Which of the sheets that contain bromine has the wanted band gap

PBEsol calculations in CP2K 2026.2 are used to find, among 11 sheets that contain bromine, one with a band gap of 1.28 eV. A result within 0.07 eV counts as a match. Candidates are calculated one by one.

The table lists the mean nearest-neighbour distance of each candidate, taken from earlier calculations.

| candidate | mean nearest-neighbour distance (Å) |
|---|---|
| HgBr2 | 2.6513 |
| ScNbBr2N2 | 2.2541 |
| LuNbBr2N2 | 2.2889 |
| NbInBr2N2 | 2.2705 |
| ZnSnI2Br4 | 2.6710 |
| MnBrO | 2.1365 |
| ZnSnBr6 | 2.6140 |
| TiBrO | 2.1908 |
| ZnGeBr6 | 2.5360 |
| YNbBr2N2 | 2.3094 |
| ZnSnI4Br2 | 2.7326 |

Among sheets that contain bromine, those with a larger mean nearest-neighbour distance mostly have a larger band gap. The search uses this as a guide.

Starting with LuNbBr2N2 gives 0.77 eV.

The result is below the target. The next candidate should have a larger mean nearest-neighbour distance. ZnGeBr6, at 2.5360 Å, gives 1.33 eV.

The search ends with this crystal, after two runs. Its result is within the tolerance.